The search covers 11 crystals of the CsCl type. Its aim is a shortest interatomic distance of 2.67 Å, within 0.04 Å. Each step is one calculation with PBE in the unnamed plane-wave code.

The table gives the known mean atomic mass for every candidate.

```
candidate,mean atomic mass (u)
TaAs,127.94
TiP,39.42
BiSb,165.37
AlFe,41.41
TlCl,119.91
CoO,37.47
VAs,62.93
LaP,84.94
MoP,63.46
TiCo,53.40
TlAs,139.65
```

The choice of candidate follows a rule for crystals of the CsCl type. In earlier results, a higher mean atomic mass mostly came with a larger shortest interatomic distance.

The first candidate is BiSb. Its shortest interatomic distance comes out as 3.37 Å. The target is lower. Hence LaP is tried, whose mean atomic mass is lower at 84.94 u. Its value is 3.15 Å. The value is too high. The search moves to a lower mean atomic mass. For CoO, with 37.47 u, the result is 2.27 Å. The linear estimate from the last two results is a mean atomic mass of roughly 59.05 u. VAs, with 62.93 u, is the closest of those left, and its result is 2.66 Å. This is the crystal sought. The search stops after four runs.